Calculations with PBE in GPAW are used to find out at which strain along [100] under uniaxial stress the density of Si5Ge6Sn (Cm) equals 4.175 g/cm³, within 0.007 g/cm³. Only the following settings are available for runs: -2.4, -1.2, 0, +1.2 and +2.4 %.

Starting at 0 %, we find 4.141 g/cm³.

At this stage the value is too low. Physics helps with the next step: stretching a crystal usually lowers its density. We therefore choose -2.4 %, which gives 4.207 g/cm³.

If the value changes linearly, the target lies at about -1.2 %. So we take -1.2 %, the nearest setting, and find 4.174 g/cm³.

That is within the tolerance, and the search is complete.